### Finding the biaxial strain in the (001) plane at which Ni2PdPtSi4 (Pm) attains a chosen in-plane stress

The aim here is to find at which biaxial strain in the (001) plane the in-plane stress of Ni2PdPtSi4 (Pm) comes to 2.192 GPa, within 0.400 GPa. I answer this with MACE-MPA-0 calculations in MACE 0.3.16. Calculations can be carried out only at the following settings: -2, -1, +1 and +2 %.

The first run, at +2 %, gave 3.983 GPa. The value obtained so far was too high. Since more stretching needs more tensile stress, I chose +1 % as the next setting, which gave 2.108 GPa. With this value inside the tolerance, I stopped the search after two runs in total. Interpolating between the runs, exactly 2.192 GPa would be reached at about +1.04 %.